**Finding the biaxial strain in the (100) plane that gives VPt2 (Immm) a chosen density**

The question is at which biaxial strain in the (100) plane the density of VPt2 (Immm) reaches 16.480 g/cm³, within 0.060 g/cm³. Calculations with r2SCAN in VASP are used to answer it. No settings other than -1.2, 0, +1.2 and +2.4 % can be run.

Starting at 0 %, the calculation returns 16.905 g/cm³. The value so far is too high. It is known that stretching a crystal usually lowers its density. The next run therefore uses +1.2 %, which gives 16.624 g/cm³. The value moved toward the target but did not reach it. A run further along, at +2.4 %, gives 16.333 g/cm³. The neighbouring settings +1.2 % and +2.4 % bracket the target of 16.480 g/cm³. Neither result lies within the tolerance. The closer of the two is +1.2 %, with 16.624 g/cm³. A straight line between the two results reaches the target at about +1.8 %.